## The formation energy of crystals of space group C222: locating a match

We look for a crystal with a formation energy of -0.508 eV/atom within 0.030 eV/atom among 11 crystals of space group C222. Each candidate gets its own PBEsol calculation in GPAW.

Earlier calculations give the volume per atom of each candidate, as the following table lists.

| candidate | volume per atom (Å³) |
|---|---|
| AlIn2As3 | 26.2 |
| Ti3TaSi8 | 14.0 |
| Nb2MoSi6 | 14.0 |
| Pd2SiGe | 15.2 |
| WMo2Si6 | 13.3 |
| Si4Ge6SnPb | 23.9 |
| GaIn2Bi3 | 27.9 |
| HfTi2VSi4Ge4 | 14.8 |
| TiAl8Au3 | 17.5 |
| ZrHfTi2O8 | 12.7 |
| Sc2NbVGa4Sb4 | 18.9 |

Earlier results on crystals of space group C222 guide the search. In that group, crystals whose volume per atom is larger mostly have a higher formation energy. A first calculation for Ti3TaSi8 yields -0.648 eV/atom. Too low, so we turn to a larger volume per atom and pick Pd2SiGe (15.2 Å³). The result is -0.304 eV/atom. A straight line through the last two results places the target at a volume per atom of about 14.5 Å³. Among the remaining candidates, HfTi2VSi4Ge4 comes nearest, with 14.8 Å³, and gives -0.512 eV/atom. That matches the target -0.508 eV/atom within the tolerance, and the search stops at this crystal after three runs.